**Finding a crystal with a chosen density among crystals of space group P-3m1**

Using UPET with PET-MAD-S 1.6, we calculate the density of one candidate at a time until one of the 9 crystals of space group P-3m1 comes within 0.2 g/cm³ of 9.2 g/cm³.

Here are the candidates together with their known mean atomic mass.

| candidate | mean atomic mass (u) |
|---|---|
| SrCu2Sb2 | 91.65 |
| Be2HgP2 | 56.11 |
| LaYO3 | 55.16 |
| KTiS2 | 37.77 |
| Al2GaCl9 | 36.89 |
| ScInF6 | 34.22 |
| NaLiTa2O4 | 56.98 |
| Cu3AuSn4 | 107.81 |
| Ta5NbC6 | 89.14 |

Earlier results for crystals of space group P-3m1 show that those with a higher mean atomic mass mostly have a higher density. We use this to guide the choice. The search starts at Be2HgP2, and the density we obtain is 6.0 g/cm³. We fell short, so next comes Ta5NbC6, whose mean atomic mass of 89.14 u is higher. Its result is 13.3 g/cm³. To bring the result down, we pick a crystal with a lower mean atomic mass, namely NaLiTa2O4 at 56.98 u. The calculation gives 9.3 g/cm³. That is within the tolerance, so this crystal is the one we wanted.